### Picking a crystal by its mean nearest-neighbour distance from among crystals of space group P4/mmm

Among 8 crystals of space group P4/mmm, I looked for a mean nearest-neighbour distance of 2.4670 Å to within 0.0100 Å, calculating one candidate at a time with MACE-MPA-0 in MACE.

Each candidate's mean atomic mass was available before the search:

| candidate | mean atomic mass (u) |
|---|---|
| Sr2NbBiS6 | 66.9 |
| TiAl2Rh | 51.2 |
| Cs2AuAsI6 | 129.9 |
| Co2NiPt | 92.9 |
| Ti2AlPt | 79.4 |
| RbCa2Nb3O10 | 37.8 |
| Al2CoIr | 76.3 |
| Al4CoRh | 45.0 |

Earlier results for crystals of space group P4/mmm show that those with a higher mean atomic mass mostly have a larger mean nearest-neighbour distance, and I used this to guide my choice. I started with RbCa2Nb3O10, which gives 2.0934 Å. Falling short of the target, I turned to a crystal with a higher mean atomic mass, Al2CoIr at 76.3 u. It gives 2.5202 Å. The linear estimate from the last two results is a mean atomic mass of about 71.5 u. Sr2NbBiS6, with 66.9 u, is nearest among those left and gives 2.7082 Å. The rule of thumb failed for Sr2NbBiS6, whose result moved away from the target. So the mean atomic mass is only part of the picture, and I continued. Since the value is too high, I chose Al4CoRh, with a mean atomic mass of 45.0 u, which is lower. The result is 2.4674 Å. Al4CoRh meets the target with 2.4674 Å, after four runs.